Search among films with (010) faces for a target ionisation energy

This search looks among 10 films with (010) faces for an ionisation energy of 6.05 eV, within 0.10 eV, calculating one candidate at a time with PBE+D3 in CP2K 2026.2. From earlier calculations, the band gap is known for every candidate:

| candidate | crystal structure | film | band gap (eV) |
|---|---|---|---|
| Hg3SeS2(010) | Cm | 12.6 Å | 0.5 |
| Ge2Sn(010) | Imm2 | 6.4 Å, H-capped | 0.7 |
| SiGeO4(010) | Pc | 15.3 Å | 1.6 |
| ZnHg2Te3(010) | Imm2 | 20.6 Å | 0.6 |
| SrCO3(010) | Pnma | 10.3 Å | 3.6 |
| CaMgF4(010) | Cmmm | 3.6 Å | 3.7 |
| Li2AgBr3(010) | C2/m | 18.0 Å | 2.3 |
| In3Sb2As(010) | Imm2 | 6.9 Å | 0.4 |
| GeSnO4(010) | Cmmm | 6.6 Å | 1.1 |
| GaIn2Sb3(010) | Imm2 | 13.5 Å | 0.3 |

Guiding the choice here is a trend from earlier results for films with (010) faces, in which a larger band gap mostly comes with a higher ionisation energy. Ge2Sn(010) is the first candidate. Its ionisation energy is 4.37 eV. Too low. Next comes Li2AgBr3(010), whose band gap is larger at 2.3 eV, and it gives 5.72 eV. SrCO3(010) follows, as its band gap of 3.6 eV is larger and the last result was too low. The result is 5.99 eV. With the target of 6.05 eV met within the tolerance, this crystal is the one that was looked for.